Calculations with PBE in VASP search 10 films with (11-20) faces for an ionisation energy of 5.268 eV, within 0.090 eV. One candidate is calculated at a time.

The band gap of every candidate is known from earlier calculations. It is listed in the following table.

| candidate | crystal structure | film | band gap (eV) |
|---|---|---|---|
| MgO(11-20) | P6_3/mmc | 7.0 Å | 2.98 |
| YSc2AlN4(11-20) | R3m | 4.8 Å | 1.15 |
| CuAgCl2(11-20) | P3m1 | 5.9 Å | 1.54 |
| BeTe(11-20) | wurtzite | 4.0 Å | 2.89 |
| BaSb2O6(11-20) | P-31m | 8.1 Å | 2.02 |
| CuAgBr2(11-20) | P3m1 | 8.3 Å | 1.30 |
| CdSiAs2(11-20) | R3m | 8.3 Å | 0.35 |
| Al2Ga2C3(11-20) | R-3m | 5.0 Å | 0.30 |
| SrCaAl4Si4(11-20) | – | 8 Å, Sr at the surface | 0.33 |
| MgCd4Se5(11-20) | R3m | 8.7 Å | 1.55 |

In films with (11-20) faces, the band gap and the ionisation energy mostly rise together, as earlier results show. Those with a larger band gap thus tend to have a higher ionisation energy. This guided the search.

The search starts with MgCd4Se5(11-20). The result is 5.824 eV. This is too high. A crystal with a smaller band gap is next. This is YSc2AlN4(11-20), with a band gap of 1.15 eV. It gives 3.539 eV. From the last two results, a linear estimate gives a band gap of about 1.45 eV. The next candidate is CuAgCl2(11-20), with 1.54 eV. It gives 5.573 eV. A straight line through the two latest results points to a band gap near 1.48 eV. CuAgBr2(11-20) has a band gap of 1.30 eV, the closest among those left. The result is 5.291 eV. The crystal meets the condition. The search took four runs.